Goal: an ionisation energy of 4.882 eV ± 0.030 eV for SiGe (zinc blende), by varying the thickness of a hydrogen-capped film with (110) faces. Calculations: PBEsol, GPAW with local orbitals. Before these calculations, the structures were relaxed using r2SCAN. Runs are possible only at 3.9, 7.8, 11.7 and 15.7 Å.

First, at 11.7 Å, the result is 4.323 eV. Too low, and one run shows no direction, so a second run follows at 7.8 Å: 4.436 eV. Going on in the same direction, the run at 3.9 Å gives 4.879 eV. The result is close enough to 4.882 eV, so the search is complete after three runs.